**Search among point defects in crystals that contain zinc for a given maximum gap near the Fermi level**

The question is which of 8 point defects in crystals that contain zinc reaches a maximum gap near the Fermi level of 0.477 eV, with a tolerance of 0.030 eV. Candidates are calculated individually with vdW-DF-cx in SIESTA. Earlier calculations give the distance to the site's neighbours for every candidate, as shown in the following table.

```
candidate	crystal structure	defect	mean distance to neighbours (Å)
Zn2SeS	P3m1	5.56% Al	2.3733
Mg5ZnSe6	Cmmm	16.7% Br	2.8319
MgZn3O4	Pm	16.7% Al	1.8348
HgZnTe2	I-42d	Sb-doped, cell of 32 atoms	2.6517
Zn3AlInO6	R3m	16.7% Cl	2.6060
ZnCd3S4	P-43m	Al-doped, cell of 32 atoms	2.3198
Zn3MoN4	Pmn2_1	C-doped, cell of 32 atoms	2.0223
Zn4CdSe2S3	R3m	As-doped, cell of 30 atoms	2.4025
```

The candidates are point defects in crystals that contain zinc. For such point defects in crystals that contain zinc, earlier results link a larger distance to the site's neighbours with a smaller maximum gap near the Fermi level in most cases. The choice relies on this link.

The search starts with Sb-doped HgZnTe2, which gives 0.363 eV. To bring the value up, Zn3AlInO6 with 16.7% Cl is calculated next, with a smaller distance to the site's neighbours of 2.6060 Å. It yields 0.493 eV. The result matches the target of 0.477 eV within the tolerance, so this crystal is the one sought.